# Searching crystals of space group Imm2 for a given shear modulus

Out of 12 crystals of space group Imm2, we want the one with a shear modulus of 195.60 GPa, give or take 4.00 GPa. Each candidate gets its own GFN1-xTB run in tblite. We already know the mean nearest-neighbour distance of each candidate from earlier calculations. Here they are.

```
candidate,mean nearest-neighbour distance (Å)
AlGaInP3,2.436
Ga3AsP2,2.448
Al2GaAs3,2.428
Si2Ge3Sn,2.478
AlIn4AsP4,2.525
B3AsP2,1.988
Si7GeSn2,2.453
Al3AsP2,2.388
B5SbP4,1.994
B5As2N3,1.655
Al2Ga2InP5,2.423
Al7GaAs6P2,2.394
```

For crystals of space group Imm2, a larger mean nearest-neighbour distance mostly goes with a lower shear modulus. That is what earlier results show. So it guides our choice.

First candidate: AlGaInP3. Result: 33.39 GPa. The value is too low, so we move to a smaller mean nearest-neighbour distance. We take B5As2N3 (1.655 Å) and get 194.18 GPa. That is within the tolerance of the target. So we have found it, after two runs.